At which pressure does the lattice parameter b of CO2 (Cmce) reach 4.779 Å, to within 0.010 Å? Calculations with optB86b-vdW in VASP 6.6.1 are used to find out. Only the settings 0, 0.5, 1 and 2 GPa are available for calculation.

At 0 GPa, the starting point, the result is 4.818 Å. As things stand the result is too high. We know that pressure usually shortens the lattice parameters, and this points towards 1 GPa. That setting gives 4.694 Å. From the last two runs, a linear estimate places the target near 0.31 GPa. The run at 0.5 GPa, the nearest available, yields 4.748 Å. No available setting meets the tolerance. The neighbouring settings 0 GPa and 0.5 GPa give results on either side of 4.779 Å, and the closest is 0.5 GPa, at 4.748 Å. Interpolating linearly between them, the target would be reached at roughly 0.28 GPa.